Sought here is the pressure at which ZrO2 (P2_1/c) attains a lattice parameter c of 5.220 Å, within 0.020 Å, as calculated with PBEsol in VASP. For this search, the permitted settings are 0, 4, 8, 12 and 16 GPa and no others.

The first run, at 0 GPa, gives 5.297 Å.

It is known that pressure usually shortens the lattice parameters. As the current value is too high, the next setting is 8 GPa, and it gives 5.114 Å.

A straight line through the last two runs reaches the target at about 3.4 GPa. The nearest available setting is 4 GPa, which gives 5.208 Å.

With this, the search is complete after three runs.